### Finding the share of Ti replaced by Sn at which HfTi3O8 (Immm) reaches a target formation energy

The share of Ti replaced by Sn is sought at which the formation energy of HfTi3O8 (Immm) reaches -2.3661 eV/atom, within 0.0500 eV/atom. This is answered by calculations with r2SCAN in VASP. No settings other than 0, 33.3, 66.7 and 100 % can be used for the runs.

The starting point is 33.3 %. There, -3.0969 eV/atom is found. Too low a value is obtained. One run does not show the direction. A second run is therefore made at 66.7 %, with -2.7241 eV/atom. From a linear estimate, the target is expected near 99 %. So 100 % is used, as the closest setting. The result is -2.3845 eV/atom. The target of -2.3661 eV/atom is therefore reached within the tolerance. The search stops here.